The search covers 8 crystals that contain sulfur and seeks a minimum direct gap of 1.8 eV, within 0.1 eV. The minimum direct gap of each candidate is calculated separately with LDA in CP2K. The crystal structures used in these calculations had previously been relaxed with PBE+D3(BJ). The candidates and their known mean atomic mass are listed in the table below.

```
candidate         mean atomic mass (u)
MoS2 (R3m)                        53.4
In2SeS (P-3m1)                    85.2
In6TeSe4S (Cm)                    97.0
Sn2SeS3 (Pmc2_1)                  68.8
Mo2Se3S (P-3m1)                   76.8
BiSbTe2S (R3m)                   123.6
AgSO3F (C2/m)                     34.5
Bi2Sb2Te3S3 (Cm)                 114.0
```

For crystals that contain sulfur, earlier results indicate that the mean atomic mass and the minimum direct gap mostly move in opposite directions: a higher mean atomic mass tends to accompany a smaller value of minimum direct gap. The choice of candidates follows this.

The search starts with Bi2Sb2Te3S3, whose minimum direct gap comes out as 0.4 eV.

Because the result is too low, Sn2SeS3 is calculated next. Its mean atomic mass of 68.8 u is lower, and it yields 0.6 eV.

The result lies below the target. The search therefore moves to AgSO3F, whose mean atomic mass is lower at 34.5 u, and obtains 2.3 eV.

A straight line through the previous two results reaches the target at a mean atomic mass of about 44.6 u. Calculating MoS2, the closest remaining candidate at 53.4 u, gives 1.8 eV.

This is the crystal that was looked for, and the search ends.